### Search over biaxial strain in the (100) plane for a wanted volume per atom in SiGe3 (C2/m)

At which biaxial strain in the (100) plane does the volume per atom of SiGe3 (C2/m) reach 22.38 Å³, within 0.06 Å³? Answered by Tersoff calculations in LAMMPS. Choice of setting is restricted to -1.6, -0.8, 0, +0.8 and +1.6 %.

Start at 0 %, giving 21.94 Å³. The result so far is too low, and stretching a crystal usually gives it more volume. +0.8 % is therefore next and gives 22.22 Å³. By a linear estimate the target lies at about +1.26 %. Next run at +1.6 %, the nearest setting: 22.50 Å³. No match. The target of 22.38 Å³ sits between the results for the adjacent settings +0.8 % and +1.6 %, both outside tolerance. +1.6 % is closest with 22.50 Å³. A straight line between the two results meets the target at roughly +1.26 %.

The table lists each run in sequence.

```
strain (%)  volume per atom (Å³)
0                          21.94
0.8                        22.22
1.6                        22.50
```